## Finding a crystal with a chosen minimum direct gap among crystals of space group Cc

LDA calculations in CP2K 2026.2, one candidate at a time, are used to find which of 13 crystals of space group Cc has a minimum direct gap of 6.9 eV to within 0.2 eV. Geometry relaxation was done separately, with PBE.

The table lists the mean atomic mass, known beforehand, for each candidate.

| candidate | mean atomic mass (u) |
|---|---|
| GeO2 | 35 |
| Ga2Se3 | 75 |
| Ga2Te3 | 104 |
| SiO2 | 20 |
| Si3Ge3N8 | 30 |
| B3SbP2 | 36 |
| ZrTiN2O | 37 |
| SiGeO4 | 27 |
| GaCuSeS | 61 |
| Si2GeN4 | 26 |
| Al3SbP2 | 44 |
| Ga2S3 | 47 |
| SiGeN2O | 29 |

Earlier results for crystals of space group Cc show that those with a higher mean atomic mass mostly have a smaller minimum direct gap. This guides the choice of the next candidate.

First candidate: Ga2S3, minimum direct gap 1.4 eV.

Too low, so a crystal with a lower mean atomic mass is next: SiO2 (mean atomic mass 20 u). It gives 6.8 eV.

The result is close enough to 6.9 eV, and the search ends with this crystal.